Our goal is a crystal with a surface energy of 0.96 J/m², within 0.03 J/m², chosen from 8 films with (110) faces that contain antimony. The calculations use PET-OMat-S in UPET 0.3.1, and we run them for one candidate at a time. Here are the candidates together with their mean nearest-neighbour distances, taken from earlier calculations.

| candidate | crystal structure | film | mean nearest-neighbour distance (Å) |
|---|---|---|---|
| MnNiSb(110) | half-Heusler | 6.2 Å | 2.50 |
| Li3Sb(110) | Fm-3m | 4.6 Å | 2.66 |
| MnPtSb(110) | half-Heusler | 4.3 Å | 2.57 |
| HoSb(110) | rock salt | 4.3 Å | 2.97 |
| CdAuSb(110) | half-Heusler | 7.1 Å | 2.81 |
| AlInSbAs(110) | P222_1 | 4.4 Å | 2.55 |
| IrSbS(110) | Pmn2_1 | 12.1 Å | 2.44 |
| SnSb(110) | P4/mmm | 8.7 Å | 2.95 |

Earlier results for films with (110) faces that contain antimony show that those with a larger mean nearest-neighbour distance mostly have a lower surface energy. We can use this to guide our choice among the candidates.

We start with MnNiSb(110), whose surface energy comes out as 1.20 J/m². Since the value exceeds the target, the next candidate should have a larger mean nearest-neighbour distance. The calculation for MnPtSb(110), whose mean nearest-neighbour distance is 2.57 Å, gives 0.97 J/m². Because this result is within the tolerance, this crystal is the one we were looking for.